The target is a band gap of 2.448 eV for CaTiO3 (cubic perovskite), with a tolerance of 0.007 eV. The setting varied is pressure, and each point is calculated with r2SCAN in VASP 6.6.1. Calculations are available only at 0, 4, 8, 12 and 16 GPa.

A first calculation at 4 GPa returns 2.375 eV. With the value too low and only one point so far, the next calculation is placed at 8 GPa, which yields 2.412 eV.

A straight line through the two latest results crosses the target at roughly 11.9 GPa. With 12 GPa as the nearest available setting, the run gives 2.445 eV. This meets the target within the tolerance, which ends the search.

The table gives every run in the order of execution.

```
pressure (GPa)  band gap (eV)
4                       2.375
8                       2.412
12                      2.445
```